The question here is at which share of Mg replaced by Zn the volume per atom of MgO (rock salt) reaches 10.00 Å³, within 0.02 Å³. We answer it with calculations using PBE in ABINIT. Results can be looked up for the settings 0, 25, 50, 75 and 100 %, but not for any intermediate setting.

Starting at 25 %, we obtain 9.75 Å³. The result is below the target. A single run does not tell us the direction, so a second one follows at 0 %, giving 9.62 Å³. A linear estimate from the last two runs puts the target near 73 %. We use the closest available setting, 75 %, and get 10.00 Å³. That is close enough to the target of 10.00 Å³, and the search ends after three runs.